# Density of Al2O3 (R3m) as a function of strain along [0001] under uniaxial stress

The question addressed here is at which strain along [0001] under uniaxial stress the density of Al2O3 (R3m) comes to 3.68 g/cm³, allowing a deviation of 0.01 g/cm³. Calculations with PBEsol, run in Quantum ESPRESSO, are used to answer it. Runs can be carried out at -2.4, -1.2, 0, +1.2 and +2.4 % and at no other settings.

A first calculation at 0 % returns 3.74 g/cm³. The value so far was too high, and since stretching a crystal usually lowers its density, the search moved to +2.4 %, which gave 3.68 g/cm³. With 3.68 g/cm³ at +2.4 %, the target is met, after two runs in total.